# Strain normal to the plane of BN (P6_3/mmc) as a function of biaxial strain in the (0001) plane

The task is to find the biaxial strain in the (0001) plane at which the strain normal to the plane of BN (P6_3/mmc) reaches 0.3 %, within 0.1 %. GFN1-xTB calculations in tblite provide the answer. The available runs cover -2, -1, +1 and +2 % and no settings in between.

At +1 %, the first run yields -0.3 %.

The current result is too low, and a crystal that is stretched in a plane usually gets thinner across it. The search therefore tries -2 % next and obtains 0.5 %.

The straight line through the two latest runs hits the target at about -1.2 %. We take -1 %, the nearest setting, and obtain 0.2 %.

The run at -1 % returns 0.2 %, which meets the target of 0.3 %. We stop after three runs.